We want to know at which share of In replaced by Al the band gap of GaIn3TeSe3 (Cm) comes to 1.00 eV, allowing a deviation of 0.01 eV. Calculations with PBE+D3(BJ) in VASP give the answer. Keep in mind that the settings are fixed in advance. Only 0, 33.3, 66.7 and 100 % can be used.

The search begins with a run at 33.3 %, which gives 0.64 eV. That is too low. To find out which way to move, a second run at 100 % is needed. It gives 1.03 eV. Since the results at 33.3 % and 100 % lie on either side of the target, we try 66.7 %, which lies between them. This gives 1.00 eV. Since this is close enough to 1.00 eV, the search is complete.

All runs described so far are summarised below, in the order in which they were performed.

```
share replaced (%)  band gap (eV)
33.3                         0.64
100                          1.03
66.7                         1.00
```